This search covers 11 crystals of three elements. The goal is a minimum direct gap of 1.482 eV, within 0.200 eV. Each candidate is calculated in turn with r2SCAN in the unnamed plane-wave code.

The table below lists the volume per atom of each candidate. These values come from earlier calculations.

```
candidate,structure,volume per atom (Å³)
MgZnO2,Cm,11.806
ZrSiO4,I4_1/amd,10.948
SiGeO4,P2,13.067
YIn4N5,C2/m,13.032
In4Se3S3,R32,24.038
La2Ti2O7,Cmc2_1,12.685
NaLuSe2,R-3m,24.529
YGa3O6,R3,10.631
Li2TiF6,P4_2/mnm,10.538
HfSi3O8,Immm,9.021
ZnPbTe2,R3m,36.868
```

Among crystals of three elements, a larger volume per atom usually goes with a smaller minimum direct gap. The search uses this to pick the next candidate.

First, ZrSiO4 is calculated. It gives 5.460 eV.

The value exceeds the target. The search moves to a larger volume per atom. NaLuSe2 has 24.529 Å³ and gives 3.402 eV.

The result is above the target. The next candidate should have a larger volume per atom. That is ZnPbTe2, at 36.868 Å³, which gives 1.621 eV.

This crystal is the one that was searched for.